Problem: at which biaxial strain in the (11-20) plane does the density of InN (wurtzite) reach 7.01 g/cm³, within 0.01 g/cm³? We answer this with PBEsol calculations in VASP. Calculations are available only at the following settings: -2.25, -1.5, -0.75 and 0 %.

To start, we try 0 %, which gives 6.90 g/cm³. So far the result is too low. We know that stretching a crystal usually lowers its density. Following that, the next run uses -1.5 % and yields 7.01 g/cm³. This is within the tolerance, so the search ends.